To find a crystal among 16 crystals of space group Imm2 with a minimum direct gap of 3.765 eV (within 0.200 eV), candidates were calculated one after another at the GLLB-SC level using GPAW. Prior to these calculations, all structures were relaxed with PBE.

The following table lists the mean atomic mass, already known, for each of the candidates.

```
candidate  mean atomic mass (u)
Zn3Se2S                   64.36
Mg3Zn5O8                  32.99
Na2Bi2SO3                 68.00
Ga5SbP4                   59.43
ScPb2SbO6                 67.71
BeCd2Se2S                 70.64
Si3Ge3N8                  29.59
Cd3TeSeS                  95.98
MgPb2SeS2                 96.97
MgZn2O3                   33.84
Mg3Se2S                   43.82
Al3Ga2As5                 59.50
HfTi2GeO8                 39.57
BeCd2SeS2                 62.82
Al2InAs2P                 58.27
SiGe5                     65.21
```

For crystals of space group Imm2, earlier results indicate that the minimum direct gap is mostly smaller where the mean atomic mass is higher. We use this to guide the choice.

1. The search starts with Cd3TeSeS, which yields a minimum direct gap of 1.183 eV.
2. Being too low, this led us to a candidate with a lower mean atomic mass, namely Al2InAs2P (58.27 u), for which the calculation gives 2.437 eV.
3. The value lies below the target, and the next candidate, HfTi2GeO8, has a lower mean atomic mass of 39.57 u. It yields 3.503 eV.
4. On a linear estimate from the two most recent results, the target corresponds to a mean atomic mass near 34.97 u. The closest remaining candidate is MgZn2O3, at 33.84 u. Its result is 3.425 eV.
5. Contrary to the rule of thumb, the result for MgZn2O3 moved away from the target, which shows that the mean atomic mass alone does not determine the outcome. As the result is too low, Si3Ge3N8 was taken next because of its lower mean atomic mass, 29.59 u, and it gives 3.805 eV.

The search therefore ends with this crystal, which is the one that was sought.